Which of the antimony-doped crystals that contain germanium reaches a target change in volume per atom

The question is which of 13 antimony-doped crystals that contain germanium has a change in volume per atom of 1.5 %, within 0.1 %. To answer it, the change in volume per atom is calculated with SevenNet-0 in SevenNet 0.13.0, one candidate after the other.

Earlier calculations give the distance to the site's neighbours for every candidate, as shown in the table.

| candidate | crystal structure | defect | mean distance to neighbours (Å) |
|---|---|---|---|
| FeCu2GeS4 | I-42m | Sb-doped, cell of 32 atoms | 2.55 |
| PdPt3Si3Ge | Pm | Sb-doped, cell of 32 atoms | 2.87 |
| SiGe5N8 | Pm | Sb-doped, cell of 28 atoms | 2.02 |
| SiGe | zinc blende | Sb-doped, cell of 32 atoms | 2.62 |
| Si2GeN4 | Pm | Sb-doped, cell of 28 atoms | 1.99 |
| Si6GeC | P3m1 | Sb-doped, cell of 32 atoms | 2.55 |
| SiGe2 | C2/m | Sb-doped, cell of 24 atoms | 2.61 |
| Ti6SiGe2 | P-62m | Sb-doped, cell of 54 atoms | 2.75 |
| SiGe4Sn5 | R3m | Sb-doped, cell of 30 atoms | 2.90 |
| Ge | P6_3/mmc | Sb-doped, cell of 32 atoms | 2.65 |
| Cu2GeS3 | Imm2 | Sb-doped, cell of 30 atoms | 2.56 |
| Si3GeSnC3 | P3m1 | Sb-doped, cell of 32 atoms | 2.79 |
| Si7Ge | R3 | Sb-doped, cell of 32 atoms | 2.66 |

For antimony-doped crystals that contain germanium, earlier results suggest that the distance to the site's neighbours and the change in volume per atom tend to move in opposite directions. Candidates with a larger distance to the site's neighbours are therefore expected to have a smaller change in volume per atom. We start with Sb-doped Si2GeN4, which gives 2.7 %. Since the value is too high, we turn to Sb-doped FeCu2GeS4, with a larger distance to the site's neighbours of 2.55 Å. The result is 1.9 %. Too high. A larger distance to the site's neighbours should help, so Sb-doped Ti6SiGe2 (2.75 Å) comes next and yields 1.3 %. A linear estimate based on the last two results points to a distance to the site's neighbours of about 2.68 Å, and Sb-doped Si7Ge, the nearest remaining candidate at 2.66 Å, yields 1.6 %. With this result, the search has found its crystal after four runs.